This protocol describes a search for the share of Mo replaced by W at which the volume per atom of Mo (bcc) equals 15.328 Å³ within 0.020 Å³. All runs use PET-OMAD-S in UPET. Keep in mind that calculations are possible at 0, 25, 50, 75 and 100 % and at no other settings.

We start at 50 % and obtain 15.502 Å³. The result lies above the target. Since one run gives no direction, we probe at 100 % and get 15.705 Å³. A straight line through the last two runs reaches the target at about 7 %. The nearest available setting is 0 %, which gives 15.332 Å³. This lies within the tolerance around the target of 15.328 Å³, so the search ends after three runs.

The table below lists every run described above, in the order in which it was made.

```
share replaced (%)	volume per atom (Å³)
50	15.502
100	15.705
0	15.332
```